### Finding the pressure at which Y2HfGeO7 (Cm) reaches a given band gap

Using r2SCAN in the unnamed plane-wave code, we search for the pressure at which the band gap of Y2HfGeO7 (Cm) lies within 0.005 eV of 2.913 eV. In this exercise the calculations can be carried out only at the settings 0, 2.5, 5, 7.5 and 10 GPa, so the answer must be chosen from among these values.

Starting at 0 GPa, we find 2.852 eV. The first run sat at the very edge of the available settings, and its value came out too low. That leaves only one direction in which to move, so the next run uses 2.5 GPa. The result is 2.901 eV. The last step went the right way but not far enough, so we continue further to 7.5 GPa. This gives 2.953 eV. The target therefore lies between the results at 2.5 GPa and 7.5 GPa, so the next run is at 5 GPa, which lies between them. It gives 2.914 eV. This falls within the tolerance, and with it the search ends after four runs in all.